Which of 14 crystals of space group R3 has a band gap of 4.00 eV, within 0.20 eV? The band gap is determined for one candidate at a time with VASP using r2SCAN. The mean nearest-neighbour distance of each candidate is known from earlier calculations and is listed in the following table.

| candidate | mean nearest-neighbour distance (Å) |
|---|---|
| InCuGeSnO6 | 1.968 |
| Cd3SeS2 | 2.565 |
| LuScAl2O6 | 1.924 |
| Ru4SiPb3 | 2.512 |
| ScAlSnPbO6 | 2.027 |
| Sc2TiSbO6 | 2.032 |
| NaNb2AgO6 | 1.995 |
| AlGa3O6 | 1.905 |
| Li7BiO6 | 1.926 |
| CuAuSn2 | 2.651 |
| Lu2YScO6 | 2.152 |
| Cr3MoSi4 | 2.325 |
| Si4GeSn3 | 2.490 |
| ScGa3O6 | 1.948 |

Among crystals of space group R3, earlier results indicate that a larger mean nearest-neighbour distance mostly goes together with a smaller band gap, which served as a guide in selecting the next candidate. The first calculation, for Cr3MoSi4, returns 0.00 eV. As the result falls short of the target, the search turns to a crystal with a smaller mean nearest-neighbour distance, namely AlGa3O6 (1.905 Å), and obtains 4.14 eV. This value matches the target of 4.00 eV within the tolerance, so this crystal is the one sought.